### Finding the pressure at which H2SeC4N (P2_1/c) reaches a target lattice parameter a

Here is how I found the pressure at which H2SeC4N (P2_1/c) has a lattice parameter a of 4.07 Å, to within 0.01 Å. All runs were done with HSE06+D3 in VASP. The settings open to us are 0, 0.5, 1 and 1.5 GPa, and no other values can be run.

My starting point was 0 GPa, and the result there was 4.17 Å.

The value so far was too high, and since pressure usually shortens the lattice parameters, the next setting had to lie on the side that corrects this. I chose 0.5 GPa, which gave 4.07 Å.

Since this lies within the tolerance, the search was complete after two runs.